The task is to find, among 8 films with (11-20) faces, a crystal whose ionisation energy lies within 0.070 eV of 5.390 eV. Candidates are calculated one after the other with RPBE in SIESTA. Before these calculations, the structures were relaxed with PBE. Earlier calculations give the following band gap for each of the candidates.

| candidate | crystal structure | film | band gap (eV) |
|---|---|---|---|
| GaAs(11-20) | wurtzite | 12.2 Å | 1.2 |
| La2ZnP2Te(11-20) | P-6m2 | 6.9 Å | 0.8 |
| Mg2ZnHgTe4(11-20) | R3m | 4.6 Å | 2.5 |
| MgZn4Te5(11-20) | R3m | 6.6 Å | 2.0 |
| AlIn4As5(11-20) | R3m | 4.3 Å | 1.8 |
| TiSiC2(11-20) | P6_3mc | 6.4 Å | 0.7 |
| AlGaPN(11-20) | P3m1 | 5.3 Å | 1.1 |
| Mg2Cd2TeSe3(11-20) | P3m1 | 6.6 Å | 2.3 |

Earlier results for films with (11-20) faces show that those with a larger band gap mostly have a higher ionisation energy. This guides the choice of the next candidate. GaAs(11-20) is calculated first. Its ionisation energy is 4.835 eV. With the value too low, a candidate with a larger band gap follows. AlIn4As5(11-20), whose band gap is 1.8 eV, gives 5.030 eV. The result is too low. Turning to a larger band gap, the next candidate is Mg2Cd2TeSe3(11-20) (2.3 eV), which gives 5.723 eV. The last two results, joined by a straight line, point to a band gap of about 2.1 eV. Running MgZn4Te5(11-20) (2.0 eV), the nearest remaining, gives 5.253 eV. Taken together, the results so far and the rule that guided the search place the band gap of the wanted crystal between 2.0 eV and 2.3 eV. None of the candidates still untried falls within that interval, so the search ends here after four runs. The closest result was that of MgZn4Te5(11-20), at 5.253 eV.